## Which of the crystals that contain oxygen has the wanted band gap

The question was which of 10 crystals that contain oxygen had a band gap of 2.6 eV, within 0.2 eV. I calculated the band gap for one candidate at a time with revPBE+D3(BJ) in GPAW. The geometries came from an earlier relaxation with PBE.

For every candidate the mean atomic mass was already available, as listed below.

\begin{tabular}{lr}
\hline
candidate & mean atomic mass (u) \\
\hline
SrCu2O2 (I4\_1/amd) & 49 \\
BeO (wurtzite) & 13 \\
K2SeO (P-6m2) & 43 \\
MgZnGeO4 (I2\_12\_12\_1) & 32 \\
Cu2O (Pn-3m) & 48 \\
MgZnCd2O4 (Pm) & 47 \\
Li2MgPbP2O8 (P-3) & 31 \\
Li6AgBiO6 (R-3m) & 32 \\
MgCdSn2O6 (R3) & 47 \\
Ag2O (Pn-3m) & 77 \\
\hline
\end{tabular}

I relied on a trend seen in earlier results for crystals that contain oxygen: a higher mean atomic mass mostly came with a smaller band gap. The first candidate was SrCu2O2, and its band gap came out as 1.8 eV. That was too low, so I took a crystal with a lower mean atomic mass next: K2SeO, with a mean atomic mass of 43 u. It gave 0.5 eV. The step to K2SeO led away from the target, against expectation, so the mean atomic mass did not tell the whole story. The search continued. Since the value was too low, I went for Li2MgPbP2O8, with a lower mean atomic mass of 31 u. It came out at 4.9 eV. Since the value was too high, I went for MgZnGeO4, with a higher mean atomic mass of 32 u. It came out at 2.6 eV. That was within the tolerance of the target, so this crystal was the one I was looking for.